My aim was to find a crystal among 12 films with (100) faces that contain sulfur with an electron affinity of 3.38 eV, allowing a deviation of 0.06 eV. Each candidate was calculated separately with HSE06@PBE in GPAW. The crystal structures used here had already been relaxed with PBEsol. The following table shows the band gap of the candidates, as known from earlier calculations.

| candidate | crystal structure | film | band gap (eV) |
|---|---|---|---|
| Ga2SeS(100) | Pmn2_1 | 5.6 Å | 1.0 |
| GaInTeS(100) | Pmn2_1 | 8.2 Å | 0.9 |
| BaZrS3(100) | Pnma | 14.2 Å | 2.3 |
| In2TeS(100) | Pmn2_1 | 8.4 Å | 1.4 |
| Zr2SO3(100) | – | 10 Å, S at the surface | 2.5 |
| Ag3PS4(100) | Pmn2_1 | 11.3 Å | 2.9 |
| Zn2CdSeS2(100) | Imm2 | 5.9 Å | 2.9 |
| RbLiS(100) | P4/nmm | 10.9 Å | 3.2 |
| GaInS2(100) | Pmn2_1 | 7.5 Å | 2.1 |
| AgAuS(100) | Cmcm | 8.9 Å | 1.8 |
| AlGaS3(100) | C2/m | 22.7 Å | 1.8 |
| ZnCd2SeS2(100) | Imm2 | 4.1 Å | 3.2 |

Among films with (100) faces that contain sulfur, a larger band gap mostly goes with a smaller electron affinity, according to earlier results. This helped me decide which candidate to try. The search started with RbLiS(100), whose electron affinity turned out to be 1.43 eV. Because the result was too low, I looked for a smaller band gap and chose AlGaS3(100) at 1.8 eV. I got 5.00 eV. Since the result was above the target, I moved to a larger band gap and tried Ag3PS4(100) (2.9 eV), which gave 3.43 eV. This crystal matches the target of 3.38 eV within the tolerance, which ended my search.